This section records a search for the share of Sn replaced by Ge at which the mean nearest-neighbour distance of Si5Sn3 (Pm) equals 2.4574 Å to within 0.0040 Å. All runs used MACE-MPA-0 in MACE 0.3.16. My runs can be set up at 0, 33.3, 66.7 and 100 % and nowhere else.

A first calculation at 100 % gives 2.3813 Å. At the extreme setting used first, the result was too low. I therefore turned to the remaining side and ran 66.7 %, which gives 2.4082 Å. A straight line through the last two runs reaches the target at about 6 %. The nearest setting available is 0 %, which gives 2.4551 Å. That result lies close enough to the target of 2.4574 Å, and the search stops after three runs.